At which pressure does the density of WSe2 (Fm-3m) reach 9.37 g/cm³, within 0.06 g/cm³? This is answered with PBE calculations in the unnamed plane-wave code. Runs are available only at -2, -1, 0, 1.8, 4.2, 9, 18, 30, 45 and 60 GPa.

Run 1 at 0 GPa yields 9.23 g/cm³.

The result so far is too low, and pressure raises the density. This points to 1.8 GPa, which gives 9.37 g/cm³.

The target is 9.37 g/cm³, and this result is within tolerance. The search ends after two runs.